We search for the pressure that brings the density of Ca4SbBr2N (I-4m2) to 3.91 g/cm³. The tolerance is 0.02 g/cm³. All runs use PBEsol in GPAW 26.7.0. The settings available for runs are 0, 1, 2, 3 and 4 GPa, and no others.

At 0 GPa, the first run yields 3.65 g/cm³. The current value is too low. The next setting follows from physics, because pressure raises the density. We choose 1 GPa. It yields 3.74 g/cm³. A straight line through the two latest points suggests 2.9 GPa. Running at 3 GPa, as close as the settings allow, gives 3.90 g/cm³. This is close enough to the target of 3.91 g/cm³. The search is complete.